Among 10 crystals of space group Ibam that contain phosphorus, a net spin moment per atom of 1.0 μB (tolerance 0.1 μB) is sought. Each candidate is calculated in turn with PBE+U using VASP. The table lists the volume per atom of every candidate, taken from earlier calculations.

| candidate | volume per atom (Å³) |
|---|---|
| Eu2SnP2 | 28.75 |
| Eu2Cu3P4 | 18.17 |
| Gd2Cu3P4 | 16.77 |
| Eu2Cu3As2P2 | 19.50 |
| NaEu2AlP2 | 26.00 |
| Eu2Cu2RuP4 | 18.07 |
| Eu2GeP2 | 25.72 |
| Gd2V2Cr2P5 | 15.36 |
| KEu2GaP2 | 27.18 |
| Eu2Pd3P5 | 18.15 |

Earlier results for crystals of space group Ibam that contain phosphorus show that those with a larger volume per atom mostly have a larger net spin moment per atom. This guides the choice.

The search starts with Eu2SnP2, which gives 2.8 μB. This is too high, so the next candidate has a smaller volume per atom: Eu2Cu3P4, with 18.17 Å³. It gives 1.5 μB. Too high. The next choice is Gd2V2Cr2P5, whose volume per atom is smaller at 15.36 Å³. It yields 1.0 μB. This crystal meets the criterion, so no further candidates are checked.